# Effect of pressure on the lattice parameter c of Cd5HgSe6 (P-3m1)

Goal: find the pressure at which Cd5HgSe6 (P-3m1) has a lattice parameter c of 19.4559 Å, within 0.0080 Å. We use LDA calculations in CP2K 2026.2. Values are available at 0, 0.5, 1 and 2 GPa. Other settings have no entries.

Run 1 is at 0 GPa. The result is 19.4982 Å.

So far the result is too high. We know that pressure usually shortens the lattice parameters. This points to 0.5 GPa, which gives 19.4581 Å.

That is within the tolerance. In total the search took two runs.